### Search for the share of Ga replaced by In at which AlGa3O6 (R3) reaches a set lattice parameter a

I want to find the share of Ga replaced by In at which AlGa3O6 (R3) has a lattice parameter a of 5.066 Å, within 0.020 Å. For this, I run PBEsol calculations in VASP. I can run the calculations only at the following settings: 0, 33.3, 66.7 and 100 %.

At 0 %, the first calculation yields 4.948 Å. I began at the extreme setting of the range. That result fell short of the target, which leaves only the settings on one side. With 66.7 % I get 5.209 Å.

From a straight line through the last two results, I expect the target near 30 %. At 33.3 %, the nearest setting I can use, the result is 5.078 Å. With this the target is met, and I close the search after three runs.